To find the biaxial strain in the (010) plane that brings the density of InAuO3 (C2/c) to 8.76 g/cm³ within 0.02 g/cm³, a series of PBE calculations was run in VASP 6.6.1. Calculations are, however, available only at -3, -2, -1 and 0 %, so the answer must be drawn from these settings alone.

Starting at −2 %, one obtains 8.64 g/cm³. −3 % is the setting taken next. The reasoning is straightforward: the value is at present too low, and stretching a crystal usually lowers its density. At −3 % the calculation gives 8.77 g/cm³. The target of 8.76 g/cm³ is thereby met to within the tolerance, and the search stops here. An interpolation between the calculated points puts the exact value of 8.76 g/cm³ at roughly −2.92 %.